The aim is to find the biaxial strain in the (11-20) plane at which the minimum direct gap of Zn3CdSe2S2 (R3m) reaches 1.54 eV, within 0.02 eV. This is determined by calculations with r2SCAN+D3(BJ) in the unnamed plane-wave code. The setting can take only the values -1.2, 0, +1.2 and +2.4 %, and no others are available for calculation.

A first calculation at −1.2 % gives a value of 1.87 eV. At the limit of the range the value obtained was higher than required. The search therefore moves inward to +1.2 %, for which the calculation gives 1.70 eV. A linear estimate from the last two runs places the target near +3.5 %. The closest available setting is +2.4 %, which gives 1.55 eV. As this is within the tolerance of the target value, no further runs were made. The search required three runs.